Screening crystals that contain gadolinium by volume per atom

Which of 10 crystals that contain gadolinium has a volume per atom of 31.7 Å³, within 0.3 Å³? We calculate the volume per atom for one candidate at a time with MACE-MPA-0+D3(BJ) in MACE. For every candidate we already know the mean atomic mass, given in the following table.

```
candidate          mean atomic mass (u)
GdAlO3 (R-3c)                        46
KGdTeSe (R3m)                       101
GdGa3O6 (Cm)                         46
GdAgSeO (I4_1md)                     90
Gd2SeO2 (P-3m1)                      85
GdGa3O6 (R3)                         46
Ba2GdSbO6 (Fm-3m)                    65
GdYO3 (P3m1)                         59
Gd2TeO2 (I4/mmm)                     95
YbGdAl2O6 (P-3m1)                    48
```

Among crystals that contain gadolinium, a higher mean atomic mass has mostly gone together with a larger volume per atom in earlier results. This helps us decide which candidate to try. The first candidate is GdAgSeO, and its volume per atom comes out as 19.2 Å³. Too low, so we move to a higher mean atomic mass and try KGdTeSe (101 u). Its result is 31.8 Å³. So this is the crystal in question, and no further candidates need to be checked.